Calculations with HSE06 in VASP are run on one candidate at a time to find which of 12 films that contain germanium has an ionisation energy of 7.40 eV, within 0.10 eV. Structural relaxation was done in a separate, earlier step with PBEsol, and the values here were computed on the resulting structures. The following table lists the candidates together with their band gap, which earlier calculations had already provided.

| candidate | crystal structure | film | band gap (eV) |
|---|---|---|---|
| SiGe3(11-20) | P3m1 | 7.9 Å, H-capped | 2.1 |
| Ge2SnTe2Se(010) | Cm | 4.2 Å | 1.1 |
| Ge4F(0001) | – | 13 Å, H-capped, F at the surface | 0.8 |
| SiGeO4(110) | I4_1md | 8.6 Å | 5.0 |
| Mg3Ge2O5(001) | – | 10 Å, Ge at the surface | 2.7 |
| SiGeN2O(001) | P2_1 | 14.4 Å | 4.3 |
| GePbSeS(100) | Pmn2_1 | 4.1 Å | 1.7 |
| Si2GeSn(11-20) | R3m | 6.1 Å, H-capped | 2.1 |
| SiGe3H(010) | – | 13 Å, H-capped, H at the surface | 1.1 |
| Sc2GeTe4(100) | I-4m2 | 11.7 Å | 1.1 |
| MgGeAs2(110) | I-42d | 6.3 Å | 1.0 |
| HfPtGe(110) | half-Heusler | 10.8 Å | 0.3 |

The choice of candidates followed a trend seen in earlier results for films that contain germanium, where a larger band gap mostly comes with a higher ionisation energy.

1. For Ge2SnTe2Se(010), the first crystal tried, the result is 4.79 eV.
2. That result is too low, so the next candidate is a crystal with a larger band gap: SiGeN2O(001), whose band gap is 4.3 eV. It gives 7.42 eV.

That result matches the target of 7.40 eV, so this crystal is the one that was sought.